# Setting the volume per atom of SrCaTi2O6 (I-42m) through the biaxial strain in the (001) plane

For SrCaTi2O6 (I-42m), a volume per atom of 11.549 Å³ is wanted, within 0.020 Å³. The biaxial strain in the (001) plane that gives it is found from rigid-ion Morse calculations in LAMMPS 22 Jul 2025. No settings other than -3.6, -2.4, -1.2 and 0 % can be used for the runs.

The first run is made at 0 %. It gives 11.701 Å³. The present value is too high. The side to search is set by a known relation: stretching a crystal usually gives it more volume. Accordingly −2.4 % is used. It yields 11.421 Å³. The target is placed at about −1.3 % by a straight line through the last two runs. The run at −1.2 %, the nearest setting, gives 11.559 Å³. This is within the tolerance, and the search ends.